We want the mean nearest-neighbour distance of Ga2O3 (C2/m) to be 1.8065 Å, within 0.0030 Å. The question is which share of Ga replaced by Al gives this. Calculations with PBEsol in VASP 6.6.1 answer it. A calculation is possible at 0, 25, 50, 75 and 100 %, but at no other setting.

The first run is at 75 %. It gives 1.8014 Å.

Too low. With one point we cannot tell which way to move. So we try 25 %. The result is 1.8569 Å.

Now the target is bracketed by 25 % and 75 %. A run at 50 % gives 1.8084 Å.

The target of 1.8065 Å is reached within the tolerance. The search ends after three runs.

The exact target of 1.8065 Å would lie at about 56.8 %, by interpolation between the runs.